### Locating a crystal with a given band gap among crystals of space group R3m that contain tellurium

For 9 crystals of space group R3m that contain tellurium, a band gap of 0.164 eV is sought, within 0.020 eV. One candidate at a time is calculated, using LDA in Quantum ESPRESSO.

Values of formation energy from earlier calculations are available for all candidates. They are shown here.

```
candidate    formation energy (eV/atom)
In2TeSe                         -0.3595
Y2Ni2SiTe                       -0.8619
MnZnTe2                          0.0140
CdPbTe2                         -0.1764
Zn5TeSe4                        -0.5845
Mg3BeHg3Te7                     -0.4058
ZnHgTeSe                        -0.2610
Hg5Te4S                         -0.1097
Cd5Te4S                         -0.3784
```

For crystals of space group R3m that contain tellurium, earlier results indicate that a higher formation energy mostly goes with a smaller band gap. The candidates are chosen with this in mind.

The first candidate is In2TeSe. Its band gap comes out as 0.000 eV. Too low a value is found. Next comes Zn5TeSe4, whose formation energy is lower, at -0.5845 eV/atom. The result is 0.391 eV. A straight line through the last two results puts the target at a formation energy of about -0.4539 eV/atom. Of the crystals left, Mg3BeHg3Te7 comes nearest, with -0.4058 eV/atom. It gives 0.177 eV. The target of 0.164 eV is met by this crystal. The search stops here.